# Finding the biaxial strain in the (010) plane that gives Zn2CdHg2S5 (Imm2) a chosen volume per atom

This section finds the biaxial strain in the (010) plane at which Zn2CdHg2S5 (Imm2) has a volume per atom of 22.476 Å³, within 0.040 Å³. The runs use Stillinger-Weber in LAMMPS. The available runs are limited to -1.5, -0.75, 0, +0.75 and +1.5 %.

The first run, at 0 %, gives 22.858 Å³.

The result so far is too high. Since stretching a crystal usually gives it more volume, the next setting is -1.5 %. It gives 22.458 Å³.

This meets the target of 22.476 Å³ within the tolerance. The search is complete.